## The change in volume per atom of point defects in crystals that contain oxygen: finding a suitable crystal

Our task is to find, among 14 point defects in crystals that contain oxygen, a crystal whose change in volume per atom equals 17.29 % within 0.80 %. Calculations with LAK in VASP are carried out for one candidate at a time. The table below lists the distance to the site's neighbours of the candidates, as obtained in earlier calculations.

| candidate | crystal structure | defect | mean distance to neighbours (Å) |
|---|---|---|---|
| AlGaIn2O6 | P-6m2 | 16.7% P | 2.0737 |
| SiSn3O8 | R-3 | Bi-doped, cell of 24 atoms | 2.2562 |
| IrO2 | rutile | 12.5% C | 1.9415 |
| TaNbO5 | P2/m | W-doped, cell of 28 atoms | 1.9509 |
| In2CdO4 | spinel | 25% Mg | 2.1314 |
| Ba2HfRuO6 | Fm-3m | 16.7% N | 2.0933 |
| Mg2SiO4 | spinel | 12.5% Ga | 1.8717 |
| ZnO | rock salt | 12.5% Y | 2.2719 |
| Ta2O5 | Cmmm | 20% P | 2.4488 |
| Sr3Ti2O7 | I4/mmm | 3.57% N | 2.0477 |
| Ti2O | CdI2 type | 25% V | 2.1218 |
| Sc2O3 | R-3c | 25% Sn | 2.2691 |
| BaReO3 | cubic perovskite | 25% Bi | 2.2629 |
| IrRu3O8 | Pmmm | Sb-doped, cell of 24 atoms | 1.9926 |

Since earlier results for point defects in crystals that contain oxygen show that a larger distance to the site's neighbours mostly accompanies a larger change in volume per atom, we let the distance to the site's neighbours guide the choice.

The first candidate is W-doped TaNbO5. Its change in volume per atom comes out as −0.89 %. The value lies below the target, which points to a crystal with a larger distance to the site's neighbours. For Ta2O5 with 20% P, with 2.4488 Å, the result is 16.93 %. The result matches the target of 17.29 % within the tolerance, so this is the crystal we were looking for.